For Zn6Te5S (Cm), the aim is a volume per atom of 26.77 Å³ within 0.05 Å³. The biaxial strain in the (010) plane is varied, and each setting is calculated with PET-MAD-S 1.6+D3(BJ) in UPET 0.3.1. The calculations are restricted to the following settings: -1, 0, +1 and +2 %.

The first run, at 0 %, gives 26.41 Å³. With the value too low, the choice of the next setting follows from the fact that stretching a crystal usually gives it more volume. Accordingly, +2 % is tried next, and it yields 27.11 Å³.

From a straight line through the latest two values, the target falls at roughly +1.0 %. Running the nearest setting, +1 %, gives 26.76 Å³. This lies within the tolerance, which completes the search.